**Finding the biaxial strain in the (0001) plane that gives Mg2TiGeO6 (R3) a chosen volume per atom**

We want to know at which biaxial strain in the (0001) plane the volume per atom of Mg2TiGeO6 (R3) reaches 10.23 Å³, within 0.02 Å³. We answer this with rigid-ion Morse calculations in LAMMPS. Runs are available at -1.6, -0.8, 0, +0.8 and +1.6 % and at no other settings.

Starting at -1.6 %, we get a result of 10.02 Å³. The value obtained so far is too low. Since stretching a crystal usually gives it more volume, the next run uses -0.8 %, which gives 10.13 Å³. Fitting a straight line through the last two runs, we expect the target near -0.07 %. The closest setting available is 0 %, and there the result is 10.24 Å³. With this result inside the tolerance, we stop after three runs.